This search looks for the pressure at which the lattice parameter b of AlCo2CuO4 (C2/m) equals 2.8402 Å within 0.0040 Å. Each run is a PBE calculation in GPAW 26.7.0. Only the following settings can be used for a run: 0, 3, 6 and 12 GPa.

At 0 GPa, the first calculation yields 2.8819 Å. So far the result has been too high. Pressure usually shortens the lattice parameters, which is why I chose 3 GPa for the next run. The result was 2.8611 Å. A straight line through the last two runs reaches the target at about 6.0 GPa. The nearest available setting is 6 GPa, which gives 2.8419 Å. The search is complete after three runs, as the result falls within the tolerance.